### Finding the pressure that gives C (diamond) a chosen mean nearest-neighbour distance

To find where the mean nearest-neighbour distance of C (diamond) equals 1.5425 Å within 0.0005 Å, we vary the pressure and calculate each setting with PET-OMat-S in UPET. We compute this quantity only at 0, 2, 4, 6 and 8 GPa.

The first run, at 8 GPa, gives 1.5381 Å. So far the value is too low. The known trend that pressure usually brings the atoms closer together points toward 4 GPa, and the run there produces 1.5427 Å. With this value inside the tolerance around the target of 1.5425 Å, the search concludes. The runs, interpolated, reach precisely 1.5425 Å at approximately 4.17 GPa.